This memo describes a search among 9 crystals of three elements for a crystal whose effective hole mass is 4.63 mₑ, within 0.04 mₑ. Each candidate is calculated in turn with WC in Elk. The calculations were performed on crystal structures previously relaxed with PBEsol.

Previous calculations provide the band gap for all candidates, summarised here.

```json
[
  {"candidate": "BaLiSb (P-6m2)", "band gap (eV)": 0.587},
  {"candidate": "Tl3AsS3 (R3m)", "band gap (eV)": 0.710},
  {"candidate": "YAlN2 (R-3m)", "band gap (eV)": 0.599},
  {"candidate": "NaTlI2 (P4/mmm)", "band gap (eV)": 1.822},
  {"candidate": "LiZnP (half-Heusler)", "band gap (eV)": 1.150},
  {"candidate": "CaPbF4 (R-3m)", "band gap (eV)": 4.543},
  {"candidate": "YGaN2 (R-3m)", "band gap (eV)": 1.466},
  {"candidate": "HfSiC2 (P6_3mc)", "band gap (eV)": 0.957},
  {"candidate": "Al3AsP2 (P3m1)", "band gap (eV)": 1.231}
]
```

The selection is guided by a trend seen in earlier results for crystals of three elements: a larger band gap mostly comes with a larger effective hole mass.

The search begins with BaLiSb. Its effective hole mass is 0.15 mₑ. The result is below the target. We therefore move to a crystal with a larger band gap, namely CaPbF4 (4.543 eV), which gives 4.64 mₑ. The result lies within the tolerance, which makes this the crystal the search set out to find.